The aim was to identify the biaxial strain in its plane at which Pt3Te2 (single layer) has a mean nearest-neighbour distance of 2.6629 Å, within 0.0009 Å. To this end, PBE calculations were carried out with VASP. The available settings are restricted to -2, -1, 0, +1 and +2 %.

The search was started at +1 %, where 2.6557 Å was found.

The value was too low. To establish the direction of the change, a further run was carried out at +2 %, which gave 2.6538 Å.

A linear estimate from the previous two runs suggests -2.8 %. Accordingly, -2 % was chosen as the nearest available setting, yielding 2.6709 Å.

From a straight line through the two most recent points, the target is expected at about -0.1 %. The run at 0 %, the nearest available setting, yielded 2.6583 Å.

A linear estimate based on the last two results places the target near -0.7 %. The closest available setting is -1 %, at which 2.6626 Å was obtained.

Agreement within the tolerance was thereby reached after five runs, and the search was ended.